A target minimum direct gap among crystals of space group P2_1/m

Among 9 crystals of space group P2_1/m, the aim is one with a minimum direct gap of 0.5 eV, give or take 0.1 eV. The minimum direct gap is calculated with rVV10 in the unnamed code for one candidate after another.

Each candidate's volume per atom has been calculated before, and the values are listed below.

| candidate | volume per atom (Å³) |
|---|---|
| WMoO6 | 12.9 |
| SnH9C3Br | 12.0 |
| MoS3 | 24.3 |
| MoO3 | 12.9 |
| ZnSnO2 | 16.1 |
| SiH9C3Cl | 10.7 |
| SnH9C3Cl | 11.4 |
| CrMoO6 | 12.5 |
| SnH9C3I | 13.2 |

A useful pattern holds for crystals of space group P2_1/m in earlier results: a larger volume per atom mostly comes with a smaller minimum direct gap.

Starting with WMoO6, the calculation gives 2.2 eV.

Since the value is above the target, ZnSnO2 follows, its volume per atom of 16.1 Å³ being larger. It returns 1.3 eV.

Above the target, then. Next in line is MoS3, chosen for its larger volume per atom of 24.3 Å³, and it gives 0.6 eV.

This is the crystal the search was looking for, found after three runs.